## Finding the share of Cd replaced by Be that gives CdSe (wurtzite) a chosen maximum gap near the Fermi level

The question is which share of Cd replaced by Be gives CdSe (wurtzite) a maximum gap near the Fermi level of 0.546 eV, with a tolerance of 0.010 eV. Runs with PBEsol in GPAW 26.7.0 settle it. We can run the calculation only at 0, 5.56, 12.5 and 25 %.

The search opens with a run at 25 %. It yields 0.806 eV. An extreme setting starts the search, and its result exceeds the target. This leaves candidates on one side only. Among them, 5.56 % comes next and gives 0.645 eV.

The previous step moves toward the target but stops short of it. A run further on, at 0 %, returns 0.542 eV. With this value inside the tolerance, the search stops. It takes three runs in all. The runs, interpolated, give 0.546 eV exactly at about 0.22 %.